GFN1-xTB calculations in tblite are used to find the strain along [100] under uniaxial stress at which the effective electron mass of WMo3S8 (Imm2) equals 0.898 mₑ to within 0.004 mₑ. The structures were not relaxed with the method used for these calculations. They come from an earlier relaxation with PBE+D3(BJ). Runs are available at -1.5, -0.75, 0, +0.75 and +1.5 % and at no other settings.

The first run, at +0.75 %, gives 0.825 mₑ.

The value lies below the target. One point does not show the direction of change, so we try +1.5 % next and get 0.814 mₑ.

The result went in the wrong direction, so we turn around to -0.75 %, which gives 0.868 mₑ.

Drawing a straight line through the last two points puts the target near -2.00 %. We run the closest available setting, -1.5 %, and obtain 0.897 mₑ.

That is within the tolerance, and the search stops here, after four runs in total.